At which biaxial strain in the (001) plane does the volume per atom of TaNb2VO10 (P-4) reach 13.334 Å³, within 0.040 Å³? Calculations with PBEsol in VASP answer this. Calculations can only be carried out at the following settings: -3.6, -2.4, -1.2 and 0 %.

We start at 0 %. The result is 13.605 Å³. It is known that stretching a crystal usually gives it more volume. Since the value so far is too high, this points the search toward −1.2 %, and that setting gives 13.340 Å³. This is within the tolerance of the target, so the search ends here.